At which biaxial strain in the (0001) plane does the in-plane stress of PdTe2 (CdI2 type) reach 1.0 GPa, within 0.2 GPa? Calculations with PBE in GPAW can answer this. Runs were possible at a fixed set of settings only. These were -2, -1, +1 and +2 %.

The search begins at −2 %, with a result of −2.3 GPa. The search tries −1 % next and gets −1.1 GPa. The reason for this choice is simple. The value was too low, and more stretching needs more tensile stress.

Draw a straight line through the last two points. It reaches the target near +0.8 %. At +1 %, the nearest option, the result is 1.1 GPa. The value is within the tolerance. No further runs are needed.